This entry seeks, among 16 crystals of space group R3m, one with an elastic constant C11 of 257.67 GPa, within 20.00 GPa. The elastic constant C11 is calculated for one candidate at a time with PET-OMat-S in UPET.

Earlier calculations give the mean nearest-neighbour distance of each candidate, as listed below.

| candidate | mean nearest-neighbour distance (Å) |
|---|---|
| InBPN | 1.820 |
| Fe2Pt2SnSb | 2.658 |
| Zr2Co2SbAs | 2.532 |
| Si4Ge7Sn3 | 2.485 |
| HfNb2CrC4 | 2.203 |
| TlGeI3 | 2.910 |
| HfCrCN | 2.158 |
| MgCuSe2 | 2.459 |
| MgRhAs2 | 2.423 |
| MgHg4Te2Se3 | 2.735 |
| VAlSiC | 2.167 |
| Si3Ge2Sn2C3 | 2.109 |
| Si11GeC2 | 2.173 |
| K4CdAsP | 2.975 |
| Cu5SeS4 | 2.257 |
| FeSbO3 | 1.971 |

Among crystals of space group R3m, a larger mean nearest-neighbour distance has mostly gone with a lower elastic constant C11 in earlier results, and the search uses this to choose.

Starting with HfCrCN gives 432.46 GPa. Since the result exceeds the target, Fe2Pt2SnSb follows, its mean nearest-neighbour distance being larger at 2.658 Å. The result is 159.91 GPa. Linear estimate: a mean nearest-neighbour distance near 2.479 Å. The closest remaining candidate is Si4Ge7Sn3, at 2.485 Å, with a result of 106.86 GPa. With Si4Ge7Sn3, the result moves the wrong way, which shows that mean nearest-neighbour distance alone does not decide the outcome. With the result too low, VAlSiC is chosen for its smaller mean nearest-neighbour distance of 2.167 Å. It returns 245.64 GPa. With this result, the crystal sought has been found, and the search stops after four runs.